We want the biaxial strain in the (001) plane that brings the in-plane stress of MgZnF4 (Cmmm) to -1.43 GPa, allowing 0.30 GPa either way. Calculations with revPBE in SIESTA settle this. The settings we can compute are limited to -2, -1, +1 and +2 %.

At +1 %, the first run gives 1.41 GPa. The value so far is too high. Since more stretching needs more tensile stress, the next setting to try is -2 %, which gave -2.70 GPa.

Following a straight line through the last two runs, the target falls at about -1.1 %. So the next run is at -1 %, the nearest available setting, giving -1.32 GPa. That falls within the tolerance, which finishes the search after three runs.